## Finding a target band gap among crystals that contain gallium

This search looks for a crystal with a band gap of 0.99 eV, within 0.09 eV, among 12 crystals that contain gallium. Each candidate in turn gets an HSE06+D3(BJ) calculation in the unnamed plane-wave code. The crystal structures come from a prior relaxation with PBE.

The mean atomic mass of each candidate is already known and appears in the table below.

| candidate | structure | mean atomic mass (u) |
|---|---|---|
| GaIn3AsP3 | Cm | 73 |
| Ga7Sb3As3P | P1 | 79 |
| Ga5As4P | R3m | 68 |
| Al3GaAsP3 | Cm | 40 |
| GaCuO2 | P6_3/mmc | 41 |
| GaIn2As2P | P3m1 | 80 |
| Al2Ga3P5 | R3m | 42 |
| GaInO3 | P6_3/mmc | 47 |
| Al2Ga3SbAs4 | R3m | 68 |
| Ga2O3 | R-3c | 37 |
| YSc2GaN4 | R3m | 38 |
| AlGaIn2AsP3 | Cm | 62 |

For crystals that contain gallium, earlier results indicate that the mean atomic mass and the band gap mostly move in opposite directions. The search therefore picks candidates by their mean atomic mass.

For the first candidate, Ga5As4P, the calculation yields a band gap of 1.25 eV.

The result lies above the target. We move to a higher mean atomic mass and take GaIn3AsP3 (73 u), which yields 0.93 eV.

That identifies the crystal in question, which ends the search after two runs.